The question here is simple: which pressure gives Pd6Si2Ge (P-6) a lattice parameter c of 3.4133 Å, to within 0.0040 Å? We answer it step by step with PBE calculations in CP2K. You cannot pick any setting you like, though. A run can be carried out at 0, 3, 6 and 9 GPa only.

The first run, at 0 GPa, gives 3.4967 Å. So far the value is too high. Since pressure usually shortens the lattice parameters, the next setting to try is 3 GPa, which gives 3.4671 Å. A straight line through the last two runs reaches the target at about 8.5 GPa. The nearest setting available is 9 GPa, which gives 3.4158 Å. The result is close enough to the target value of 3.4133 Å, so no further runs are needed.